The goal is to find the strain along [0001] under uniaxial stress at which the mean nearest-neighbour distance for MoN (P6_3mc) comes to 2.171 Å, within 0.001 Å. I ran PET-OMAD-S calculations in UPET at several settings. We can only run at 0, +1.2, +2.4 and +3.6 %, which means the closest match among those is the best we can report.

Starting at 0 %, the result is 2.150 Å.

The current value is too low, and stretching a crystal usually moves its atoms apart. That makes +2.4 % the sensible next step. It gave 2.164 Å.

Drawing a straight line through the last two results puts the target at roughly +3.6 %. The closest available setting, +3.6 %, gives 2.170 Å.

Good enough, as it's inside the tolerance, and the search ends there.